To find which of 9 crystals of three elements has a Debye temperature of 294 K within 20 K, I calculated the Debye temperature for one candidate at a time with PBEsol in VASP.

From earlier calculations we already know the volume per atom of each candidate:

| candidate | structure | volume per atom (Å³) |
|---|---|---|
| NbMo2Si6 | C222 | 13.60 |
| BaBe2P2 | I4/mmm | 17.42 |
| HfAlNi2 | Heusler | 13.61 |
| CuAgCl2 | P4/mmm | 18.20 |
| HfTi2N3 | Immm | 10.07 |
| CaRu2Ge2 | I4/mmm | 17.74 |
| ZrCuSn2 | P4/nmm | 19.54 |
| NbCuO3 | R-3c | 10.91 |
| LiCoSe2 | R-3m | 16.37 |

A rule of thumb from earlier work on crystals of three elements: where the volume per atom is larger, the Debye temperature is mostly lower. This guides the choice here. Starting with BaBe2P2, the result is 447 K. The result is above the target, so I moved to a crystal with a larger volume per atom, namely ZrCuSn2 (19.54 Å³). That gives 301 K. So this crystal is the one, found after two runs.